Search over biaxial strain in the (001) plane for a prescribed minimum direct gap of La4ZnHgSe8 (I-4)

This search determines the biaxial strain in the (001) plane that brings the minimum direct gap of La4ZnHgSe8 (I-4) to 1.496 eV, within 0.004 eV. Calculations use PBE and are performed in VASP. Runs are available only at the following settings: -2, -1, 0, +1 and +2 %.

Starting at 0 %, the result is 1.471 eV. Result too low. To establish the direction, the next run is at +2 %: 1.506 eV. The last two results, joined by a straight line, put the target near +1.4 %. The run is made at +1 %, the closest available setting, and gives 1.497 eV. The search is terminated: the tolerance is satisfied after three runs.